**Finding the strain along [001] under uniaxial stress at which Mg2Cd2Te3Se (Cm) reaches a target mean nearest-neighbour distance**

Using r2SCAN in VASP, I look for the strain along [001] under uniaxial stress at which Mg2Cd2Te3Se (Cm) reaches a mean nearest-neighbour distance of 2.7108 Å, within 0.0005 Å. Available settings: -1.6, -0.8, 0, +0.8 and +1.6 %. Calculations at other settings are not possible.

My first run is at 0 %. It gives 2.7159 Å. So far the result is too high. Because stretching a crystal usually moves its atoms apart, the next run used −0.8 %. It gives 2.7133 Å. Drawing a straight line through the last two results puts the target near −1.57 %. At −1.6 %, the nearest setting, I obtain 2.7108 Å. The value is close enough to 2.7108 Å, so I end the search after three runs.